Question: which of 11 crystals that contain tungsten has a mean nearest-neighbour distance of 2.20 Å, within 0.03 Å? Mean nearest-neighbour distance was calculated one candidate at a time with PBEsol in the unnamed code.

Known beforehand for each candidate is its mean atomic mass:

| candidate | structure | mean atomic mass (u) |
|---|---|---|
| W2Mo3 | I4/mmm | 131.11 |
| NaInW2O8 | P2 | 52.79 |
| WMo | CsCl type | 139.90 |
| WMoGe | P3m1 | 117.47 |
| NiAgW2 | Pmmm | 133.56 |
| Nb4WMo5 | P4/mmm | 103.52 |
| WSiO5 | Amm2 | 41.70 |
| WMo | C2/m | 139.90 |
| WPbO5 | Amm2 | 67.29 |
| Hf3WC4 | P4/mmm | 95.92 |
| TiWSi2 | P-6m2 | 71.97 |

Among crystals that contain tungsten, a higher mean atomic mass has mostly gone with a larger mean nearest-neighbour distance in earlier results, so the search uses that. First candidate: NiAgW2, with a mean nearest-neighbour distance of 2.58 Å. Above target, so the next candidate has a lower mean atomic mass: Hf3WC4 at 95.92 u. It gives 2.22 Å. That is close enough to 2.20 Å to be within the tolerance, so this crystal is the one sought.